Using MACE 0.3.16 with MACE-MPA-0, we search for the pressure at which the lattice parameter a of Fe2Ni3Pt3 (Cmmm) equals 7.42 Å to within 0.01 Å. For this question, results are available only for 0, 5, 10, 15 and 20 GPa.

A first run at 0 GPa gives a value of 7.59 Å. We know that pressure usually shortens the lattice parameters. With the current value too high, this points to 5 GPa as the next setting, and the run there gives 7.54 Å. A linear estimate from the last two runs points to about 17.0 GPa. The nearest setting we can use is 15 GPa, and it gives 7.46 Å. By a linear estimate through the last two runs, the target lies near 20.0 GPa. The run at 20 GPa, the nearest available setting, gives 7.42 Å. That lies close enough to the target of 7.42 Å, and the search is complete after four runs.